Using VASP with PBEsol, we searched for the biaxial strain in the (100) plane that brought the density of TiTa (P4/nmm) to 11.18 g/cm³, within a tolerance of 0.03 g/cm³. Only the settings -3, -1.5, 0, +1.5 and +3 % were available for the calculations.

A first calculation was performed at +1.5 % and yielded 10.97 g/cm³. The next step followed from the fact that stretching a crystal usually lowers its density. Given that the value so far was too low, -1.5 % was evaluated and produced 11.23 g/cm³. The target lay between the results at -1.5 % and +1.5 %, so the next run was made at 0 %, between them. It gave 11.10 g/cm³. The results for -1.5 % and 0 %, adjacent among the available settings, enclosed the target of 11.18 g/cm³, but both missed the tolerance. With 11.23 g/cm³, -1.5 % was the closer of the two. A linear estimate between them located the target near -0.9 %.